This search looks for the biaxial strain in the (010) plane that brings the volume per atom of Hf2Ti5NbSi8 (Pmm2) to 15.58 Å³ within 0.03 Å³. All runs use PBEsol in the unnamed code. Runs are possible only at the following settings: -2.4, -1.2, 0, +1.2 and +2.4 %.

A first run at 0 % comes out at 15.25 Å³. So far the result is too low. It is known that stretching a crystal usually gives it more volume. Following this, the search moves to +1.2 % and obtains 15.42 Å³. Next, +2.4 % is chosen as the setting nearest to +2.3 %, where a straight line through the last two runs meets the target. It gives 15.60 Å³. Being within the tolerance, this result concludes the search.